The biaxial strain in the (001) plane is varied until the density of MoSiGe (I4mm), calculated with PBE in VASP 6.6.1, lies within 0.020 g/cm³ of 7.461 g/cm³. Calculations are available only at -2, -1, 0, +1 and +2 %.

The first result, at 0 %, is 7.507 g/cm³.

+1 % comes next and gives 7.390 g/cm³. It was chosen because the value so far is too high and stretching a crystal usually lowers its density.

The target of 7.461 g/cm³ falls between the results for the adjacent settings 0 % and +1 %, and neither is within the tolerance. Interpolation gives about +0.4 %. Of the settings available, 0 % is closest, with 7.507 g/cm³.